**The pressure at which ZrCo6SiGe5 (P6mm) reaches a given mean nearest-neighbour distance**

The runs below search for the pressure that gives ZrCo6SiGe5 (P6mm) a mean nearest-neighbour distance of 2.3826 Å, allowing 0.0020 Å either way. They were done with PBEsol in VASP. Calculations exist at 0, 2.5, 5 and 10 GPa. Settings in between were not run.

Starting at 0 GPa, the calculation gives 2.4144 Å. We know that pressure usually brings the atoms closer together. With the value so far too high, the next run is placed at 5 GPa. It gives 2.3979 Å. From a straight line through the last two points, the target lies at about 9.6 GPa. The run at 10 GPa, which is closest to that, gives 2.3831 Å. This is within the tolerance, and the search ends after three runs.